# A target maximum zone-centre phonon frequency without LO shift among crystals that contain hafnium

This search looks for a crystal with a maximum zone-centre phonon frequency without LO shift of 166.2 cm⁻¹, within 30.0 cm⁻¹, among 15 crystals that contain hafnium. The maximum zone-centre phonon frequency without LO shift is calculated with PBEsol in Quantum ESPRESSO, one candidate at a time.

Earlier calculations provide the starting data. The table lists the volume per atom for each candidate.

| candidate | structure | volume per atom (Å³) |
|---|---|---|
| BaSrHf2O6 | I-42m | 13.965 |
| Hf2TiSiO8 | Cmm2 | 10.716 |
| HfW2 | cubic Laves | 17.870 |
| ZrHfGe2 | P4/mmm | 19.555 |
| Hf2GeN4 | R3m | 12.206 |
| ZrHf3 | Pmm2 | 21.833 |
| HfTi2N3 | I4/mmm | 10.132 |
| Hf2Si3C5 | P3m1 | 12.486 |
| HfSn3O8 | Cmmm | 12.288 |
| HfGeO4 | Cmmm | 10.985 |
| HfCu2HgS4 | I-42m | 20.639 |
| Hf3Ge | Pm-3n | 19.385 |
| HfRu | CsCl type | 16.484 |
| HfSb | CsCl type | 21.496 |
| HfTaNbC3 | I4mm | 11.348 |

For crystals that contain hafnium, earlier results show a trend. Where the volume per atom is larger, the maximum zone-centre phonon frequency without LO shift is mostly lower. The choice of candidates follows this trend.

The search starts with HfSn3O8. The result is 751.7 cm⁻¹.

This result is too high. The next candidate therefore has a larger volume per atom. It is HfCu2HgS4, with a volume per atom of 20.639 Å³. Its result is 368.4 cm⁻¹.

The target is lower than this result. The next choice is ZrHf3, whose volume per atom is larger, at 21.833 Å³. It gives 166.5 cm⁻¹.

This crystal meets the tolerance. The search among candidates is complete.